A minimum direct gap of 3.6 eV, to within 0.2 eV, is the aim of a search among 8 crystals of space group R3 that contain oxygen. Candidates are calculated one at a time with GLLB-SC in GPAW 26.7.0. Relaxation of the structures had been carried out beforehand with LDA.

The mean atomic mass of each candidate is already known and is listed below.

\begin{tabular}{lr}
\hline
candidate & mean atomic mass (u) \\
\hline
Ga3InO6 & 42.00 \\
Sc3GaO6 & 30.06 \\
Li2NbBiO6 & 41.18 \\
Li2TaNbO6 & 38.37 \\
Mg2TiGeO6 & 26.51 \\
NaLiTaVO6 & 35.78 \\
Zn2GeSnO6 & 41.81 \\
Mg2SiGeO6 & 24.53 \\
\hline
\end{tabular}

It is known from earlier results for crystals of space group R3 that contain oxygen that the minimum direct gap is mostly smaller when the mean atomic mass is higher. The search is directed accordingly.

1. Mg2TiGeO6 is calculated first and yields 5.9 eV.
2. The value lies above the target. The next candidate, NaLiTaVO6, has a higher mean atomic mass (35.78 u) and yields 3.7 eV.

With this result, the search is concluded. This crystal meets the target.